We want the lattice parameter b of HfS2 (single layer) at 6.3386 Å, within 0.0090 Å, and need the share of S replaced by Se that gets us there. Method: PET-OMAD-S, program: UPET. The available settings are limited to 0, 25, 50, 75 and 100 %, and the answer must be sought among these.

At 50 % the first run comes out at 6.3151 Å. Below target. A second run at 0 % should show the direction. It gives 6.2316 Å. The linear estimate says about 64 %. We ran the nearest available setting, 75 %, and got 6.3609 Å. No setting hits the target. 50 % and 75 % are neighbours and their results bracket 6.3386 Å, yet both miss the tolerance. Best of the two is 75 % with 6.3609 Å. Interpolating linearly, the target would be reached at about 63 %.